In this part I wanted to find out at which pressure the mean nearest-neighbour distance of SiGeO4 (Cmmm) reaches 1.8021 Å, within 0.0007 Å. To answer this I ran calculations with PBEsol in Quantum ESPRESSO 7.5. The settings available to me were 0, 1.5, 3 and 6 GPa, and no others.

My first run, at 0 GPa, gave 1.8091 Å. The value so far was too high. Since pressure usually brings the atoms closer together, I moved to 3 GPa, which gave 1.8023 Å. The result is within the tolerance, which ended the search after two runs.